We want the minimum direct gap of AlGaCdS4 (I-4) at 2.34 eV, within 0.01 eV. Calculations with PBEsol in VASP tell us which biaxial strain in the (110) plane achieves this. Here the calculation accepts only a few settings, namely -3, -2, -1 and 0 %.

We begin at -3 %, which gives 2.26 eV.

Our first choice is the setting at one end of the range, and the result is too low. Only one side is left to search. We continue with -2 %, which gives 2.34 eV.

With this value inside the tolerance, the search is complete after two runs.